Using PBE+D3 in GPAW 26.7.0, we calculate the band gap of 10 crystals that contain oxygen, one at a time, until we find one at 1.6 eV within 0.2 eV. The atomic positions and cell shapes were relaxed in advance, using PBE+D3(BJ). For every candidate, the mean atomic mass is known in advance and listed below.

| candidate | structure | mean atomic mass (u) |
|---|---|---|
| ZnAl2SnO6 | P-3m1 | 33 |
| Hg2SiO4 | Fddd | 70 |
| SnPbO2 | P4/nmm | 89 |
| AlHO2 | Cmc2_1 | 15 |
| MgSn5O6 | P4mm | 59 |
| ZnSnO2 | Cm | 54 |
| H2O | I4_1/amd | 6 |
| MgZnH4O4 | P2/m | 16 |
| MgSnI2O2 | Pmm2 | 71 |
| HgPbO2 | Pmma | 110 |

When choosing among crystals that contain oxygen, it helps that a higher mean atomic mass has mostly gone with a smaller band gap in earlier results for such crystals. We let this guide the search. We begin with H2O, which gives 5.4 eV. The result is above the target. We therefore move to a higher mean atomic mass and try Hg2SiO4 (70 u), which gives 1.5 eV. So this crystal is the one we were searching for, and we can stop here.